At which share of In replaced by Ga does the Debye temperature of ScIn3O6 (R3) reach 484.2 K, to within 6.0 K? We answer this with PBE calculations in Quantum ESPRESSO 7.5. The set of possible settings is limited to 0, 33.3, 66.7 and 100 %.

At 0 %, the first result is 452.3 K. Since the first run already used a setting at the edge of the range and gave too low a value, only one direction is left. The run with 66.7 % gives 511.9 K. A linear estimate from the last two runs puts the target near 36 %. We run at 33.3 %, the closest setting available, and get 480.2 K. This is within the tolerance, so the search ends here.